Search over share of Te replaced by S for a wanted lattice parameter c in Bi2Sb2Te3Se3 (Pm)

Which share of Te replaced by S brings the lattice parameter c of Bi2Sb2Te3Se3 (Pm) to 10.0334 Å within 0.0300 Å? PET-MAD-S 1.6+D3(BJ) runs in UPET decide it. Choice of setting is restricted to 0, 33.3, 66.7 and 100 %.

The first setting, 66.7 %, gives 9.8960 Å. Below target, direction unknown. Second run at 100 %: 9.6567 Å.

By a linear estimate the target lies at about 48 %. Next run at 33.3 %, the nearest setting: 10.0195 Å. That meets the target of 10.0334 Å within tolerance after three runs. Search complete.